The goal is a band gap of 0.9 eV, within 0.1 eV, among 10 crystals that contain germanium. The candidates are calculated one by one with MS2 in GPAW 26.7.0. Structure relaxation was done separately with PBE before the calculations shown here. Below, each candidate is shown with its mean atomic mass, known beforehand.

```json
[
  {"candidate": "GeSn2Pb (P3m1)", "mean atomic mass (u)": 129.31},
  {"candidate": "TiNiGe (Pnma)", "mean atomic mass (u)": 59.73},
  {"candidate": "HfTiGe2 (Amm2)", "mean atomic mass (u)": 92.90},
  {"candidate": "Si3Ge3N8 (P-6)", "mean atomic mass (u)": 29.59},
  {"candidate": "NiRuGe2 (P4/mmm)", "mean atomic mass (u)": 76.26},
  {"candidate": "SiGe (wurtzite)", "mean atomic mass (u)": 50.36},
  {"candidate": "Si4GeSnC2 (Pm)", "mean atomic mass (u)": 40.96},
  {"candidate": "ZrGeO4 (Cmmm)", "mean atomic mass (u)": 37.98},
  {"candidate": "SiGeO4 (Cmmm)", "mean atomic mass (u)": 27.45},
  {"candidate": "SiGe2Pb3 (P3m1)", "mean atomic mass (u)": 132.49}
]
```

Since earlier results for crystals that contain germanium show that those with a higher mean atomic mass mostly have a smaller band gap, we let the mean atomic mass guide which candidate comes next. Starting with NiRuGe2, the band gap is 0.0 eV. Below target. A candidate with a lower mean atomic mass is taken: SiGe, mean atomic mass = 50.36 u, giving 0.9 eV. That matches the target of 0.9 eV closely enough, and this crystal is the one the search was after.